Target transverse speed of sound among crystals of two elements

To identify which of 12 crystals of two elements has a transverse speed of sound of 4.10 km/s, within 0.10 km/s, candidates are calculated singly with PET-OMAD-S in UPET. Previously calculated values of volume per atom are as follows.

```
candidate         volume per atom (Å³)
Ge11Sn3 (Cm)                      25.2
TiMo (Cmmm)                       15.4
Ge11Sn (Cm)                       23.8
WSi2 (I4/mmm)                     13.4
Te5Se (P1)                        30.2
BaCl2 (fluorite)                  31.7
CoSb3 (Im-3)                      22.7
RbBr (CsCl type)                  33.8
ScRu (CsCl type)                  15.8
Si5C (P3m1)                       16.5
AgAu (P4/mmm)                     16.8
HgS (wurtzite)                    25.3
```

The choice of candidates follows a trend seen in earlier results for crystals of two elements, where a larger volume per atom mostly goes with a lower transverse speed of sound.

For HgS, the first candidate, the transverse speed of sound comes out as 1.32 km/s. This is below the target, so the next candidate has a smaller volume per atom: WSi2, with a volume per atom of 13.4 Å³. It gives 4.12 km/s. The search ends here, since this crystal meets the target within the tolerance.